Selection among films that contain tellurium of a crystal with a prescribed ionisation energy

One of 10 films that contain tellurium with an ionisation energy of 5.675 eV, within a tolerance of 0.030 eV, is sought. The candidates are calculated in turn with PBE0@PBE, using GPAW 26.7.0. The structures used here had previously been relaxed with r2SCAN. Values of the band gap are available from earlier calculations for all candidates and are summarised in the following table.

```
candidate,crystal structure,film,band gap (eV)
Mg5Te3Se2(100),C2/m,13.7 Å,2.637
Cs2TeI6(111),Fm-3m,20.1 Å,2.702
Cd2TeSe(100),Pmn2_1,8.9 Å,2.940
MgTe(110),rock salt,8.4 Å,2.270
Cd2HgTe2S(010),Imm2,8.9 Å,2.303
CdTe(11-20),wurtzite,11.5 Å,2.806
Ge6TeSe5(010),Cm,5.9 Å,2.097
ZnCdTe2(11-20),P3m1,4.4 Å,3.899
Cs2TeCl6(111),Fm-3m,6.0 Å,4.307
PbTe(110),rock salt,13.7 Å,1.919
```

The selection makes use of the observation, from earlier results for films that contain tellurium, that a larger band gap is mostly accompanied by a higher ionisation energy. A value of 6.459 eV results for Cd2TeSe(100), the first candidate. The value is too high. The next candidate is therefore PbTe(110), whose band gap is smaller, at 1.919 eV, and for which 5.384 eV is obtained. If the last two results are joined by a straight line, the target corresponds to a band gap of about 2.195 eV. Among the remaining crystals, MgTe(110), at 2.270 eV, lies nearest. It yields 5.693 eV. This crystal meets the target of 5.675 eV within the tolerance and is thus the one that was sought. The search required three runs.